### Finding the biaxial strain in the (001) plane that gives ZrHfO4 (Pc) a target minimum direct gap

Target: a minimum direct gap of 6.223 eV for ZrHfO4 (Pc), within 0.004 eV. Setting varied: biaxial strain in the (001) plane. Each run is calculated with HSE06@PBE in GPAW. These calculations start from structures relaxed with another method, r2SCAN. The set of permitted settings is limited to -1.5, -1, -0.5 and 0 %.

The first run, at 0 %, gives 6.268 eV. With the first run at an end of the range and its value too high, only one direction is left to explore. The workflow continues with -0.5 %: 6.250 eV. Not far enough yet, so the search continues in the same direction to -1.5 %, which gives 6.186 eV. A straight line through the last two runs reaches the target at about -0.92 %. The nearest available setting is -1 %, which gives 6.221 eV. The target of 6.223 eV is met within the tolerance after four runs.

Each run mentioned so far is listed below, ordered by the time it was made.

```
strain (%),minimum direct gap (eV)
0,6.268
-0.5,6.250
-1.5,6.186
-1,6.221
```